## Crystals of space group P6_3/mmc and their maximum zone-centre phonon frequencies without LO shift: finding a match

Let's find which of 12 crystals of space group P6_3/mmc reaches a maximum zone-centre phonon frequency without LO shift of 781.4 cm⁻¹, within 20.0 cm⁻¹. The maximum zone-centre phonon frequency without LO shift of each candidate comes from PET-OMAD-S in UPET, one at a time. What we already know for every candidate is the mean atomic mass, listed here.

```
candidate  mean atomic mass (u)
BaInAs                      109
KHgAs                       105
Cu                           64
Zr3As                        87
Sc2Al                        39
Al                           27
V4InC3                       44
TlCN2                        61
ScAl3C3                      23
Ti2Sn                        71
AlMo3C2                      56
ReP2                         83
```

Among crystals of space group P6_3/mmc, a higher mean atomic mass has mostly gone with a lower maximum zone-centre phonon frequency without LO shift in earlier results, so we can use the mean atomic mass as a guide.

1. So we try Ti2Sn first, and the maximum zone-centre phonon frequency without LO shift is 289.4 cm⁻¹.
2. We're under the target, so the next candidate should have a lower mean atomic mass. V4InC3 has 44 u, and it comes out at 685.4 cm⁻¹.
3. The linear estimate says a mean atomic mass of about 37 u. The best match left is Sc2Al, with 39 u, and it comes out at 296.2 cm⁻¹.
4. The rule of thumb doesn't hold for Sc2Al: the result got further from the target, so other things matter besides the mean atomic mass. Since that's too low, we look for a lower mean atomic mass. For ScAl3C3 the mean atomic mass is 23 u, and the result is 778.9 cm⁻¹.

That meets the target of 781.4 cm⁻¹ within the tolerance, so this crystal is the answer. The search took four runs.